### Screening crystals that contain zinc for a target effective hole mass

Our question: which of 10 crystals that contain zinc has an effective hole mass of 0.578 mₑ, within 0.040 mₑ? We calculate the effective hole mass for one candidate at a time, with r2SCAN in the unnamed code.

From earlier calculations, we have the following values of minimum direct gap.

```
candidate	minimum direct gap (eV)
Zn3CdSe2S2 (R3m)	1.792
ZnBe3SeS3 (R3m)	3.307
ZnSiO3 (Imm2)	3.257
Zn5Cd2Se7 (R3m)	1.321
ZnSiN2 (R3m)	1.157
ZnAg2GeTe4 (I-4)	0.410
ScZnAsSe (R3m)	2.136
ZnCuAgGeS4 (I-4)	0.727
Zn3AlInO6 (R3m)	1.871
Zn2Sn5O7 (C2/m)	0.699
```

We can use a trend seen in crystals that contain zinc. Those with a larger minimum direct gap mostly have a larger effective hole mass.

Candidate one is ScZnAsSe, with a result of 1.598 mₑ. Above the target, so the next candidate should have a smaller minimum direct gap. ZnAg2GeTe4, at 0.410 eV, gives 0.129 mₑ. Draw a straight line through the last two results. It puts the target at a minimum direct gap of about 0.938 eV. Of the candidates left, ZnCuAgGeS4 comes nearest, at 0.727 eV. It gives 0.380 mₑ. Fit a straight line to the last two points. The target falls at a minimum direct gap of roughly 0.977 eV. We pick ZnSiN2 (1.157 eV), the nearest one left. We get 0.684 mₑ. So far, nothing fits. Our rule, applied to the results, narrows the minimum direct gap to the range from 0.727 eV to 1.157 eV. We have no untried crystal in that range. The best we found was ZnSiN2, at 0.684 mₑ.